A search among crystals of space group Pnnm for a prescribed Young's modulus

For 9 crystals of space group Pnnm, the Young's modulus is computed candidate by candidate with PBE in VASP 6.6.1 until one reaches 267.8 GPa within 10.0 GPa. The mean nearest-neighbour distance of the candidates, known from previous calculations, is listed below.

```
candidate  mean nearest-neighbour distance (Å)
RuSb2                                     2.65
InTe                                      2.89
InS                                       2.54
OsAs2                                     2.47
InSe                                      2.67
WMoN2                                     2.18
CaCl2                                     2.76
OsP2                                      2.29
SrCl2                                     2.92
```

Earlier results for crystals of space group Pnnm show that a larger mean nearest-neighbour distance mostly accompanies a lower Young's modulus. This trend guides the choice of candidates.

Initial candidate: InTe, with 30.2 GPa. The result is too low. Next is a crystal with a smaller mean nearest-neighbour distance: InS, with 2.54 Å. It gives 34.6 GPa. The last value lies below the target. Moving to a smaller mean nearest-neighbour distance, WMoN2 (2.18 Å) is calculated, and 573.8 GPa is obtained. This is above the target, so the next candidate has a larger mean nearest-neighbour distance: OsAs2, with a mean nearest-neighbour distance of 2.47 Å. It gives 288.7 GPa. We find no crystal that meets the criterion. The expected mean nearest-neighbour distance lies between 2.47 Å and 2.54 Å, as inferred from the computed values and the rule used to select candidates. None of the candidates not yet computed has a mean nearest-neighbour distance in that range. The closest computed value, 288.7 GPa, belongs to OsAs2.